Aim: find among 10 crystals that contain selenium one whose band gap is 2.115 eV, within 0.080 eV. Candidates are run one by one with r2SCAN+SOC in the unnamed code. For guidance, the known mean atomic mass of each candidate:

```
candidate           mean atomic mass (u)
TlAgSe (Pnma)                     130.41
ZnPbSeS (R3m)                      95.90
ScSe (rock salt)                   61.96
MgPb5Te3Se3 (P3m1)                140.00
HgPb2Te2Se (P-3m1)                158.19
Zn4SeS3 (P3m1)                     54.58
ZrCdSeC (P3m1)                     73.65
ZnCd2Se3 (P3m1)                    87.85
ZrSe (NiAs type)                   85.10
Be4CdSe4S (Imm2)                   49.64
```

Earlier results for crystals that contain selenium show that those with a higher mean atomic mass mostly have a smaller band gap, which guides the choice here.

The first candidate is ZrCdSeC, and its band gap comes out as 1.031 eV.

Below target, hence a candidate with a lower mean atomic mass: Be4CdSe4S, with 49.64 u, giving 2.786 eV.

By a linear estimate the target sits at a mean atomic mass of about 58.82 u, so the next candidate is ScSe, with 61.96 u, the nearest of those left. Result: 0.000 eV.

On a straight line through the last two results, the target would lie at a mean atomic mass of roughly 52.61 u. Among the remaining candidates Zn4SeS3 comes closest, with 54.58 u. It gives 2.099 eV.

This crystal is the one sought, and the search ends.